Crystals that contain sodium: selection by band gap

Target: a band gap of 7.02 eV, within 0.20 eV. Candidates: 14 crystals that contain sodium. Each is calculated in turn with mBJ, using VASP. Before these calculations, each structure was relaxed with r2SCAN. Already known for every candidate is its mean atomic mass:

| candidate | structure | mean atomic mass (u) |
|---|---|---|
| NaLaTi2O6 | P4/mmm | 35.36 |
| NaNbO3 | R-3 | 32.78 |
| Na2HgS2 | I4/mmm | 62.14 |
| Na4MgZnSi2O8 | P1 | 22.86 |
| NaNbO3 | cubic perovskite | 32.78 |
| BaNaTiNbO6 | F-43m | 39.71 |
| NaGeI3 | R3m | 95.26 |
| NaCNO | R3m | 16.25 |
| KNaLa2Sn4O12 | I4/mmm | 50.34 |
| NaPb2BiO6 | P4mm | 74.24 |
| NaScSe2O6 | Pnma | 32.19 |
| NaNbO3 | R3c | 32.78 |
| NaAlSi2O6 | C2/c | 20.21 |
| NaLaW2O8 | I-4 | 54.80 |

In earlier results for crystals that contain sodium, mean atomic masses and band gaps mostly move in opposite directions. A higher mean atomic mass thus suggests a smaller band gap.

NaNbO3 (cubic perovskite) is calculated first and gives 2.53 eV.

Since the value is too low, the next candidate has a lower mean atomic mass: NaAlSi2O6, with 20.21 u. Result: 7.76 eV.

A straight line through the last two results puts the target at a mean atomic mass of about 21.99 u. Of those left, Na4MgZnSi2O8 (22.86 u) is nearest and gives 6.42 eV.

After three runs, the search ends without a match. The results so far and the rule that guided the search put the wanted mean atomic mass between 20.21 u and 22.86 u, but no untried candidate falls in that range. The closest result was that of Na4MgZnSi2O8, at 6.42 eV.